Target: a volume per atom of 9.902 Å³ for Hf2SiGeO8 (I-4), within 0.040 Å³. The setting to vary is the biaxial strain in the (110) plane. All runs use MACE-MPA-0 in MACE. The search is limited to -3, -1.5, 0, +1.5 and +3 %. Runs cannot be made at any other setting.

A first calculation at 0 % gives 10.253 Å³.

So far the result is too high. Since stretching a crystal usually gives it more volume, the search moves to -1.5 %. That run gives 10.075 Å³.

A straight line through the last two runs reaches the target at about -3.0 %. The nearest available setting is -3 %. It gives 9.907 Å³.

This is within the tolerance. The search ends.